# Search over biaxial strain in the (100) plane for a target minimum direct gap of As4Se3S3 (Cm)

Calculations with PBE+D3(BJ) in GPAW are used to find the biaxial strain in the (100) plane at which the minimum direct gap of As4Se3S3 (Cm) comes to 0.80 eV, within 0.01 eV. Calculations can be carried out only at the following settings: -2.25, -1.5, -0.75 and 0 %.

A first run was made at 0 %, giving 0.87 eV.

As the value from the first run, made at the edge of the available settings, was too high, only settings on one side are left to be considered. The run with −0.75 % gives 0.80 eV. As the target is reached within the tolerance, the search is stopped. Two runs were made in all.